We search 10 crystals that contain sulfur for an effective electron mass of 0.24 mₑ, within 0.02 mₑ, and calculate the effective electron mass for one candidate at a time with r2SCAN+D4 in the unnamed code. Before these calculations, we relax the crystal structures with r2SCAN.

Earlier calculations give the band gap of each candidate, as listed below.

```
candidate           band gap (eV)
Cd2SeS (R3m)                1.176
Cd6TeSe2S3 (Cm)             0.946
MgZn4HgSe2S4 (Cm)           1.535
AlGaAu2S4 (I-4)             0.837
CuAg2SeC3S2N3 (Cm)          2.254
GaInS3 (C2/m)               0.715
Mg4ZnHgSe2S4 (Cm)           2.018
Li2AlInSeS3 (P1)            3.217
CuAg2Se2C3SN3 (Cm)          2.158
Mg3Zn2HgSe2S4 (Cm)          1.793
```

Among crystals that contain sulfur, a larger band gap mostly goes with a larger effective electron mass, according to earlier results. This guides which candidate I pick next. Our first calculation treats Mg3Zn2HgSe2S4 and gives an effective electron mass of 0.21 mₑ. The value falls short of the target. We therefore try Mg4ZnHgSe2S4, which has a larger band gap of 2.018 eV, and obtain 0.24 mₑ. That is close enough to 0.24 mₑ, and the search ends with this crystal.